### Finding a crystal with a given mean nearest-neighbour distance among crystals that contain cobalt

PBE calculations in SIESTA 5.4.2, done one candidate at a time, are used to find which of 12 crystals that contain cobalt has a mean nearest-neighbour distance within 0.020 Å of 2.423 Å.

We already have the mean atomic mass for each crystal, as follows.

| candidate | structure | mean atomic mass (u) |
|---|---|---|
| FeCo3Si4 | R3 | 43.1 |
| FeCoNi5Pd | P4/mmm | 64.3 |
| CoPd2RuSi8 | P2/m | 49.8 |
| KCoF3 | P4/mmm | 31.0 |
| Co2PtRh | P3m1 | 104.0 |
| CoPd3Te2SeS | P3m1 | 93.1 |
| LiCoPO4 | R-3 | 23.0 |
| MgCoO2 | Pmn2_1 | 28.8 |
| LiAl2Co | Heusler | 30.0 |
| CoNiSi2 | Pmn2_1 | 43.4 |
| CaCoSO | Cmcm | 36.8 |
| Co2PI | P-6m2 | 68.9 |

The choice is guided by earlier results for crystals that contain cobalt, in which a higher mean atomic mass mostly goes with a larger mean nearest-neighbour distance.

LiCoPO4 is the first candidate. Its result is 1.675 Å.

This is too low, so we move to a crystal with a higher mean atomic mass: CoPd3Te2SeS, with 93.1 u. It gives 2.620 Å.

A linear estimate from the last two results places the target near a mean atomic mass of 78.5 u. The nearest remaining candidate is Co2PI (68.9 u), which yields 2.419 Å.

This crystal meets the target within the tolerance, and no further candidates need to be checked.